Search over strain along [001] under uniaxial stress for the band gap of Mg2C (antifluorite)

At which strain along [001] under uniaxial stress does the band gap of Mg2C (antifluorite) reach 1.984 eV, within 0.008 eV? Calculations with PBE0@PBE in GPAW 26.7.0 answer this. Structures used here come from an earlier relaxation with PBEsol. The available settings are limited to -3.6, -2.4, -1.2 and 0 %.

At 0 %, the first result is 2.037 eV. With the extreme setting, the first result was too high. The search therefore continued on the one remaining side with -2.4 %, which gave 1.935 eV.

By a straight line through the two latest values, the target lies at about -1.2 %. At -1.2 %, the nearest setting, the result is 1.987 eV. The value is close enough to the target, so no further run is needed. The search took three runs.